Selecting one of the crystals that contain oxygen by its effective hole mass

The problem is to find which of 15 crystals that contain oxygen has an effective hole mass of 1.576 mₑ, within 0.100 mₑ. The effective hole mass is calculated with r2SCAN+D3(BJ) in VASP 6.6.1, for one candidate at a time. The structures on which these results rest had been relaxed with PBEsol beforehand. The minimum direct gap of each candidate is known from earlier calculations and is listed in the following table.

<table>
<tr><th>candidate</th><th>minimum direct gap (eV)</th></tr>
<tr><td>ZnN2O6 (Pa-3)</td><td>3.89</td></tr>
<tr><td>La3Al3N2O6 (Cm)</td><td>3.02</td></tr>
<tr><td>Li4GeO4 (Cmcm)</td><td>4.96</td></tr>
<tr><td>SiGeP2O (Cc)</td><td>1.54</td></tr>
<tr><td>Mg2GeSnO6 (R3)</td><td>4.04</td></tr>
<tr><td>SiGeAs2O (Cc)</td><td>1.25</td></tr>
<tr><td>Mg2SiGeO6 (R3)</td><td>5.61</td></tr>
<tr><td>Ga2O3 (R-3c)</td><td>3.68</td></tr>
<tr><td>Sn3PbO8 (Cmmm)</td><td>0.72</td></tr>
<tr><td>SrCaO2 (Pnma)</td><td>3.72</td></tr>
<tr><td>SiGeSn2O8 (Cmm2)</td><td>2.15</td></tr>
<tr><td>GeO2 (rutile)</td><td>2.28</td></tr>
<tr><td>SrCaSn2O6 (Fm-3m)</td><td>2.42</td></tr>
<tr><td>Bi2SeCl2O (P-4m2)</td><td>1.78</td></tr>
<tr><td>Li4SiO4 (Cmcm)</td><td>6.14</td></tr>
</table>

Among crystals that contain oxygen, a larger minimum direct gap has mostly gone together with a larger effective hole mass in earlier results. We use this tendency to choose among the candidates.

The first candidate is SiGeP2O. Its effective hole mass comes out as 0.668 mₑ. Since the value is too low, the next candidate should have a larger minimum direct gap. We choose La3Al3N2O6 (3.02 eV), which gives 3.974 mₑ. Joining the last two results by a straight line, we expect the target at a minimum direct gap of roughly 1.95 eV. Among the candidates left, Bi2SeCl2O (1.78 eV) is nearest, and its result is 0.659 mₑ. Assuming a straight-line relation between the last two results, we arrive at a minimum direct gap of about 2.12 eV. Taking SiGeSn2O8, at 2.15 eV the nearest remaining, we find 1.514 mₑ. This crystal is therefore the one sought, and the search ends here.